The goal is a volume per atom of 19.071 Å³ for HfPtGe (half-Heusler), within 0.006 Å³, by adjusting the strain along [001] under uniaxial stress. The runs below were done with PBEsol in Quantum ESPRESSO 7.5. Only the following settings can be run: 0, +0.8, +1.6 and +2.4 %.

The first calculation is at 0 % and yields 19.032 Å³. So far the result is too low, and because stretching a crystal usually gives it more volume, the search moves to +1.6 %. That run gives 19.112 Å³. Drawing a straight line through the last two points puts the target near +0.78 %. I used +0.8 %, the closest available setting, and got 19.072 Å³. That counts as a match for the target, and the search is finished after three runs.